Target: a density of 5.30 g/cm³ ± 0.02 g/cm³ for LaCuO2 (R-3m), by adjusting the biaxial strain in the (11-20) plane. Calculations: r2SCAN, the unnamed code. The calculations can be run at -3, -1.5, 0, +1.5 and +3 % and at no other settings.

We start at 0 % and obtain 5.38 g/cm³.
The current result is too high, and stretching a crystal usually lowers its density. The search therefore moves to +1.5 % and obtains 5.29 g/cm³.
The result lies within the tolerance, and the search ends after two runs.
The runs suggest, by interpolation, that exactly 5.30 g/cm³ lies at about +1.33 %.